At which strain along [111] under uniaxial stress does Si4GeC3 (P-43m) have a uniaxial stress of 6.15 GPa, to within 0.60 GPa? Calculations with PBE in GPAW 26.7.0 are used to answer this. At present, the calculations can be carried out at -2, -1, +1 and +2 % only.

The search begins at +1 %, which gives 2.95 GPa. The value so far is too low. Because more stretching needs more tensile stress, the next run uses +2 %, which gives 5.94 GPa. Being within the tolerance, this result concludes the search.